The question addressed here was at which biaxial strain in the (100) plane the density of Hf2Ta3V3C8 (Pm) would equal 10.85 g/cm³ to within 0.02 g/cm³. It was answered with PBE calculations in VASP 6.6.1. The grid of settings comprised 0, +1, +2 and +3 % only.

A first calculation was made at 0 % and gave 11.00 g/cm³.

Because stretching a crystal usually lowers its density, and the result up to that point was too high, +2 % was chosen next. It gave 10.68 g/cm³.

The straight line through the previous two runs crossed the target at about +0.9 %. At +1 %, the setting nearest to this, the value was 10.84 g/cm³.

The value was within the tolerance, and the search was complete after three runs.